Log: in-plane stress of WS2 (P6_3/mmc) as a function of biaxial strain in the (0001) plane

Using PBE+D3(BJ) in VASP, I vary the biaxial strain in the (0001) plane until the in-plane stress of WS2 (P6_3/mmc) is 3.7 GPa to within 0.7 GPa. I can only run the calculations at -2.4, -1.2, +1.2 and +2.4 %.

Starting at -1.2 %, I get -3.8 GPa. Result is too low. From physics, more stretching needs more tensile stress. Next I ran +2.4 %, and it gave 6.7 GPa. Drawing a straight line through the last two points puts the target near +1.4 %. At +1.2 %, the nearest available, the result is 3.5 GPa. That matches 3.7 GPa within tolerance. Done.